# Determination of the strain along [111] under uniaxial stress at which AlRu (CsCl type) attains a specified maximum zone-centre phonon frequency without LO shift

This entry documents a search for the strain along [111] under uniaxial stress at which AlRu (CsCl type) attains a maximum zone-centre phonon frequency without LO shift of 321 cm⁻¹ (tolerance 2 cm⁻¹), using LDA in SIESTA 5.4.2. Calculations are available only at the following settings: -3, -2, -1 and 0 %.

Starting at -3 %, the value obtained is 370 cm⁻¹. The search began at the end of the range of settings. That result exceeded the target, which leaves settings in only one direction. Accordingly, -2 % followed, with a result of 352 cm⁻¹. A straight line through the last two runs reaches the target at about -0.3 %. The nearest available setting is 0 %, which gives 321 cm⁻¹. The search therefore ends, having required three runs in total.

For reference, every run described above is collected in the table below, in chronological order.

| strain (%) | max. phonon at Γ, no LO shift (cm⁻¹) |
|---|---|
| -3 | 370 |
| -2 | 352 |
| 0 | 321 |